For Ir3W (P6_3/mmc), the mean nearest-neighbour distance should reach 2.698 Å, within 0.003 Å. The thickness of a film with (10-10) faces needed is found with MACE-MPA-0 in MACE 0.3.16. Calculations are available only at 4.8, 9.5, 14.3 and 19 Å.

A first run at 9.5 Å yields 2.661 Å.

The result lies below the target, and one run cannot tell which way to move. Trying 19 Å gives 2.697 Å.

That lies close enough to the target of 2.698 Å, and the search stops here.